Using the unnamed code with HSE06, we search for the shear strain between [11-20] and [1-100] at which the Fermi velocity of TiS (NiAs type) comes to 3.44 ×10⁵ m/s within 0.01 ×10⁵ m/s. The choice is restricted to the settings 0, +1.5, +3 and +4.5 %, since runs are possible at these values only.

A first calculation at +4.5 % yields 3.48 ×10⁵ m/s. With the first run already at an end of the range and its value too high, there was just one direction left to go. Moving that way to +3 % gave 3.44 ×10⁵ m/s. This is close enough to the target of 3.44 ×10⁵ m/s, within the tolerance, and the search ends after two runs.